# Which of the crystals of four elements has the wanted effective electron mass

Among 14 crystals of four elements, we look for one with an effective electron mass of 7.58 mₑ, within 0.05 mₑ. Each candidate is calculated in turn with PBE in VASP 6.6.1.

Earlier calculations give the band gap of each candidate:

| candidate | band gap (eV) |
|---|---|
| Ga5InAs3P3 (P3m1) | 0.5 |
| AlInN2O8 (C2) | 3.1 |
| Mg5CdTe5Se (P31m) | 2.0 |
| K2ZrB2O6 (R-3m) | 3.5 |
| CsRb3PbCl6 (R-3c) | 4.2 |
| Ba3HfSn2O9 (P-3m1) | 2.3 |
| AlBSbP (P3m1) | 0.7 |
| Sc2AlGaSe6 (R3) | 0.9 |
| AlGa3In2P6 (Cm) | 1.0 |
| CsPbIBr2 (Pmmm) | 2.4 |
| Ge3Sn3P6N2 (P-6) | 0.5 |
| Mg4SiSnO8 (P2/m) | 3.4 |
| ZnAlInO4 (Imma) | 2.0 |
| Li2TaOF5 (P3_1) | 4.7 |

For crystals of four elements, previous calculations show a trend: the band gap and the effective electron mass mostly rise together. A larger band gap therefore suggests a larger effective electron mass.

Starting with Ga5InAs3P3, we obtain an effective electron mass of 0.04 mₑ. To raise the result, we choose Li2TaOF5, whose band gap of 4.7 eV is larger. The calculation gives 7.57 mₑ. Its value matches the target of 7.58 mₑ within the tolerance, so this is the crystal the search looked for.